# Finding the biaxial strain in the (0001) plane that gives ZnCdSeS (P3m1) a wanted volume per atom

Using Stillinger-Weber in LAMMPS, we calculate the volume per atom of ZnCdSeS (P3m1) at several values of the biaxial strain in the (0001) plane until it reaches 23.98 Å³, within 0.03 Å³. Here the available settings are -1, -0.5, 0, +0.5 and +1 %, and results exist for no others.

We begin at 0 % and obtain 23.83 Å³. As the value we have is too low, we use the fact that stretching a crystal usually gives it more volume to decide where to go next. This points to +0.5 %, for which the calculation gives 23.99 Å³. The result agrees with 23.98 Å³ to within the tolerance, and no further runs are needed.